# Picking a crystal from crystals of three elements by its density

Among 15 crystals of three elements, we look for one with a density of 6.22 g/cm³, to within 0.30 g/cm³. Calculations use PBEsol in VASP, one candidate per run. Here are the candidates with their known mean atomic masses:

```
candidate,mean atomic mass (u)
HgPbS2 (R3m),118
Lu3GaO6 (R-3),69
Fe3Ge2Pb (P6/mmm),87
La2MgGe2 (P4/mbm),89
NbPt2Mo (Pm),145
Mg3Al2N4 (C2/c),20
Ti3WO8 (C222),38
Zr3Hf5S4 (Cm),108
Li4GeO4 (P-1),18
CaCr4O8 (R-3m),29
Ti3SiSe8 (C2/m),67
Si3Ge3N8 (R3),30
ZnNi2Cu (Heusler),62
LuZrHf2 (Pmm2),156
In2PBr (Ima2),85
```

Earlier results for crystals of three elements point to a trend. A higher mean atomic mass mostly comes with a higher density, so we pick candidates accordingly. We start with In2PBr. Its density comes out as 5.30 g/cm³. Because the result is too low, La2MgGe2 is calculated next. Its mean atomic mass of 89 u is higher, and it yields 5.91 g/cm³. The result is below the target, which points to a crystal with a higher mean atomic mass. For Zr3Hf5S4, with a mean atomic mass of 108 u, the value obtained is 9.35 g/cm³. The search comes up empty this time. Every result so far, together with the rule we followed, points to a mean atomic mass between 89 u and 108 u for the wanted crystal. Yet no untried candidate has a value in that window. La2MgGe2 came closest, with 5.91 g/cm³.